Finding the thickness of a hydrogen-capped film with (001) faces that gives Ge (P4_32_12) the minimum direct gap we want

Here is how I looked for the thickness of a hydrogen-capped film with (001) faces that brings the minimum direct gap of Ge (P4_32_12) to 1.43 eV, within 0.04 eV. All runs used PBE in SIESTA. Keep in mind that the calculations can only be done at 5.4, 7.2, 9 and 10.7 Å.

At 5.4 Å, the first result was 2.05 eV. After the first result came back too high at an end of the range, the search could only go one way. 7.2 Å was next in line and returned 1.59 eV. Moving further in the same direction, to 9 Å, gave 1.42 eV. This lands close enough to the target of 1.43 eV, and the search ended after three runs.